## Working out the biaxial strain in the (001) plane needed for a given density in Ni2SiGe (Pmn2_1)

What we set out to find was the biaxial strain in the (001) plane that brought the density of Ni2SiGe (Pmn2_1) to 7.004 g/cm³ within 0.005 g/cm³, using SevenNet-l3i5 calculations in SevenNet. Only the settings 0, +1, +2 and +3 % are admissible for the calculations.

Our first try was at 0 %, which came out at 7.038 g/cm³. At this point the value was too high. We knew that stretching a crystal usually lowers its density, so we moved to +2 %, which gave 6.975 g/cm³.

Joining the last two results with a straight line pointed to about +1.1 % for the target. The run at +1 %, the nearest available setting, gave 7.007 g/cm³. This result was close enough to the target of 7.004 g/cm³, and the search ended after three runs.

For reference, this is every run we made, listed in the order we made them.

| strain (%) | density (g/cm³) |
|---|---|
| 0 | 7.038 |
| 2 | 6.975 |
| 1 | 7.007 |